Finding the strain along [110] under uniaxial stress at which BaNaZrBiO6 (P4/nmm) reaches a chosen minimum direct gap

Suppose we need BaNaZrBiO6 (P4/nmm) with a minimum direct gap of 1.272 eV, within 0.004 eV. Which strain along [110] under uniaxial stress achieves this? Calculations with PBE in VASP will tell. Calculations are available only at the following settings: -1.5, -1, -0.5 and 0 %.

A first calculation at -0.5 % returns 1.295 eV.

The value is too high, but one result does not show the direction. A second run at -1.5 % gives 1.351 eV.

A straight line through the last two runs reaches the target at about -0.09 %. The nearest available setting is 0 %, which gives 1.269 eV.

This is within the tolerance, so the search ends.